Question: which biaxial strain in the (001) plane brings the volume per atom of Hf2Br3Cl3 (Cm) to 27.1 Å³, within 0.1 Å³? Method: PBE+D3(BJ) in VASP. The settings that can be computed are -2, -1, 0, +1 and +2 %.

Starting at 0 % gives a value of 26.2 Å³. The value so far is too low. It is known that stretching a crystal usually gives it more volume. The next setting is therefore +1 %. It gives 26.6 Å³.

The last two points, joined by a straight line, meet the target at about +2.2 %. The closest setting on offer is +2 %. There the value is 27.0 Å³. The result meets the target within the tolerance. No further runs are needed.

The following table collects the runs discussed above, from first to last.

```
strain (%)  volume per atom (Å³)
0                           26.2
1                           26.6
2                           27.0
```